### Which of the cobalt vacancies has the defect formation energy I want?

I look for a defect formation energy of 2.454 eV, within 0.080 eV, among 11 cobalt vacancies. The calculations are done with LDA in VASP 6.6.1, one crystal at a time. From earlier calculations I already know the maximum shift of a host atom of each candidate:

```
candidate   crystal structure                                                      defect  max. shift of a host atom (Å)
TiNbCo4                 F-43m                                Co vacancy, cell of 23 atoms                          0.120
Co4Si3Ge                   R3  Co vacancy (next to 6 Co, 1 Ge and 6 Si), cell of 31 atoms                          0.107
TiCoNi2Si2             Pmc2_1                                Co vacancy, cell of 23 atoms                          0.107
Fe3Co2Ni               P4/mmm                                Co vacancy, cell of 23 atoms                          0.162
Co3NiSi8               I4/mmm                  Co vacancy (site 1 of 2), cell of 23 atoms                          0.082
TiTaCo6                P4/mmm        Co vacancy (next to 8 Co and 4 Ti), cell of 31 atoms                          0.060
Al2CoO4                spinel                                Co vacancy, cell of 27 atoms                          0.075
MnCo2Si               Heusler                                Co vacancy, cell of 31 atoms                          0.143
CoNiSi4                  R-3m                                Co vacancy, cell of 23 atoms                          0.116
Al8Co3                   C2/m       Co vacancy (next to 11 Al and 1 Co), cell of 32 atoms                          0.133
AlCo2Pb2                P-3m1                                Co vacancy, cell of 29 atoms                          0.141
```

For cobalt vacancies, I know from earlier results that the defect formation energy mostly falls as the maximum shift of a host atom rises. Where I need a lower defect formation energy, I pick a candidate whose maximum shift of a host atom is larger.

I start with the Co vacancy in Al2CoO4, whose defect formation energy comes out at 1.935 eV. That is too low, so I turn to a crystal with a smaller maximum shift of a host atom: the Co vacancy in TiTaCo6, at 0.060 Å. It gives 2.482 eV. This is close enough to the target of 2.454 eV, so I stop here with this crystal after two runs.